## Determination of the biaxial strain in its plane at which ZrAsBr (single layer) attains a specified mean nearest-neighbour distance

For ZrAsBr (single layer), the biaxial strain in its plane is to be found at which the mean nearest-neighbour distance equals 2.689 Å within 0.001 Å. Runs are made with PBEsol in VASP 6.6.1. Calculations are available only at the settings 0, +1, +2 and +4 %.

The initial run is carried out at 0 % and gives 2.675 Å. A value that is too low has been obtained up to this point. Given that stretching a crystal usually moves its atoms apart, the next run is made at +1 %. The result is 2.682 Å. From a straight line through the two latest points, the target is expected at about +2.0 %. A run at +2 %, the nearest possible setting, gives 2.689 Å. Agreement with the target within the tolerance is reached, and the search is closed, three runs having been made.